Let us find the biaxial strain in its plane at which CrMoO6 (single layer) reaches an effective electron mass of 1.027 mₑ, to within 0.005 mₑ. We try settings one at a time, calculating each with GPAW at the rSCAN level. A relaxation with r2SCAN provided the crystal structures for these calculations. The available settings are limited to -1, -0.5, 0, +0.5 and +1 %.

Our first try is at +0.5 %, and it comes out at 1.090 mₑ. That is too high. From one run we cannot tell which way to go, so we try 0 % next. It gives 1.057 mₑ. A linear estimate from the last two runs puts the target at roughly −0.45 %. The nearest setting we can use is −0.5 %, which gives 1.027 mₑ. The run at −0.5 % gives 1.027 mₑ, which meets the target of 1.027 mₑ. In all, the search needed three runs.